Which of 12 crystals of space group R-3m has a volume per atom of 16.370 Å³, within 0.500 Å³? The volume per atom is calculated for one candidate at a time, with SevenNet-l3i5 in SevenNet. For all candidates, the mean atomic mass is known in advance:

\begin{tabular}{lr}
\hline
candidate & mean atomic mass (u) \\
\hline
TlCu3O2 & 71.2 \\
ScInN2 & 46.9 \\
Hf2CN & 95.7 \\
YFe3 & 64.1 \\
Ca3La3Pb2 & 118.9 \\
HfTiC2 & 62.6 \\
Hf2Ga2InN5 & 68.1 \\
TiMn2B6 & 24.7 \\
Mg2GaNi3 & 49.1 \\
NiRuGe4 & 75.0 \\
LiDy4Cd2Fe & 117.2 \\
MgZn3Se4 & 67.0 \\
\hline
\end{tabular}

In earlier results for crystals of space group R-3m, the mean atomic mass and the volume per atom mostly rise together: a higher mean atomic mass goes with a larger volume per atom. This is used to select the next candidate.

1. The calculation for ScInN2, the first candidate, yields 12.340 Å³.
2. This is too low, so a crystal with a higher mean atomic mass is chosen next: HfTiC2, with a mean atomic mass of 62.6 u. It gives 11.416 Å³.
3. For HfTiC2, the value moved away from the target, contrary to the rule of thumb. Evidently the mean atomic mass does not decide the outcome alone, and the search goes on. Since the value lies below the target, NiRuGe4 follows, with its higher mean atomic mass of 75.0 u. It yields 16.198 Å³.

This agrees with the target of 16.370 Å³ within the tolerance, which identifies the crystal sought after three runs.